We looked for a crystal among 14 crystals of four elements whose band gap is 3.900 eV, within 0.200 eV, calculating one candidate at a time using PBEsol+D3 in GPAW 26.7.0. Structures were relaxed with r2SCAN first, and the properties were then calculated on those fixed structures with a different method. The table below gives the mean atomic mass of each candidate, which is known beforehand.

```
candidate    structure  mean atomic mass (u)
Zn4TeSeS2         P3m1                 66.53
Na2AlGaF8         Amm2                 24.56
Cs2NaSbCl6       Fm-3m                 62.33
Hg4TeSeS2         P3m1                134.13
AlIn7Sb2As6         Pm                 95.24
AlGaIn4P6           Cm                 61.82
KAlSnO4           P31c                 35.54
InSiCN            P3m1                 42.23
AlGaIn4Sb6          Cm                107.21
KAlSiO4           P31c                 22.59
CdCu2SnTe4       I-42m                108.58
MgBeHgS3          P3m1                 55.01
KAlGeO4           P31c                 28.96
Al3InAs2P2        Pmm2                 50.94
```

Earlier results for crystals of four elements show that those with a higher mean atomic mass mostly have a smaller band gap. This guides the choice of the next candidate. A first calculation for CdCu2SnTe4 yields a band gap of 0.000 eV. Since the value is too low, the next candidate should have a lower mean atomic mass. That is KAlSnO4, at 35.54 u, and it yields 2.730 eV. That is too low, so a crystal with a lower mean atomic mass comes next: KAlSiO4, with a mean atomic mass of 22.59 u. It gives 4.590 eV. A straight-line estimate through the last two results lands at a mean atomic mass of about 27.39 u. Since KAlGeO4, at 28.96 u, is closest among the rest, it was run next and gave 3.870 eV. So this is the crystal we were after, and no further candidates need checking.